At which biaxial strain in the (110) plane does the band gap of ZrHf3O8 (P-4m2) reach 4.90 eV, to within 0.01 eV? Calculations with r2SCAN in VASP are used to find out. The geometries were not relaxed with the method used here but beforehand with PBEsol. The choice of settings is limited to -3, -2, -1 and 0 %, and no further values can be calculated.

The search starts at −3 %. The result there is 4.65 eV.

With the first run already at an end of the range and its value too low, there was just one direction left to go. Moving that way to −1 % gave 4.90 eV.

That is close enough to the target to count, and the search ends here.